Which strain along [010] under uniaxial stress brings the volume per atom of CoAgAu2Sn4 (P2/m) to 20.622 Å³, within 0.005 Å³? Calculations with PBEsol in VASP 6.6.1 can answer this. Calculations can only be run at the following settings: -1, -0.5, 0, +0.5 and +1 %.

At 0 %, the calculation gives 20.635 Å³. Because stretching a crystal usually gives it more volume, and the current value is too high, the appropriate next step is -0.5 %. The run there gives 20.611 Å³. The search ends without a suitable setting. The target of 20.622 Å³ lies between the results for -0.5 % and 0 %, which are neighbouring settings, but neither result falls within the tolerance. The closer of the two is -0.5 %, with 20.611 Å³. A linear interpolation between the two results reaches the target at roughly -0.27 %.